The task is to find, among 11 crystals that contain tin, a crystal with a maximum atomic spin moment of 3.3 μB, within 0.2 μB. We calculate the maximum atomic spin moment for one candidate after another, with PBE+U in VASP 6.6.1.

Earlier calculations provide the volume per atom of every candidate, which we collect here.

```
candidate           volume per atom (Å³)
Fe4Sn2O9F2 (C2/m)                   13.6
Mn2SnO4 (Imma)                      13.1
SrMnSn2O7 (Ama2)                    16.2
Cs2Ni3SnF12 (R-3m)                  16.8
Y4V3SnO14 (R-3m)                    12.1
MnZnSnO4 (Pnma)                     13.1
GdNb6Sn4Pb (R-3m)                   21.5
NaFeSn2F11 (C2/m)                   14.6
EuFe4Sn2 (Pnnm)                     18.5
Na10GdSn12 (I-43m)                  31.3
LiVSnF6 (P312)                      14.2
```

For crystals that contain tin, earlier results suggest a simple trend: the volume per atom and the maximum atomic spin moment tend to rise together, so a larger volume per atom mostly means a larger maximum atomic spin moment. We let this trend guide the search.

For GdNb6Sn4Pb, the first crystal we calculate, the maximum atomic spin moment is 6.9 μB.

This is too high, so we turn to a crystal with a smaller volume per atom: Y4V3SnO14, whose volume per atom is 12.1 Å³. It gives 1.0 μB.

A linear estimate gives a volume per atom of about 15.8 Å³. Among the remaining candidates, SrMnSn2O7 comes closest at 16.2 Å³. It gives 3.2 μB.

The result lies within the tolerance, which makes this the crystal sought. No further candidates need to be checked.